Target band gap of GaN (wurtzite): scan over biaxial strain in the (11-20) plane

We searched for the biaxial strain in the (11-20) plane that brought the band gap of GaN (wurtzite) to 2.65 eV, within 0.04 eV, using G0W0@PBE calculations in VASP. Structural relaxation had been carried out earlier with PBEsol, and the relaxed structures were used as given. Calculations were possible only at 0, +1.2, +2.4 and +3.6 %, so the search was restricted to these settings.

The search began with a run at 0 % and a result of 3.13 eV. The opening run sat at one end of the range of settings, and its result was too high. That left settings on one side only, and the run at +2.4 % that followed gave 2.63 eV. The value fell within the tolerance around the target of 2.65 eV, which ended the search. By interpolating between the runs, we estimated that exactly 2.65 eV lay at about +2.30 %.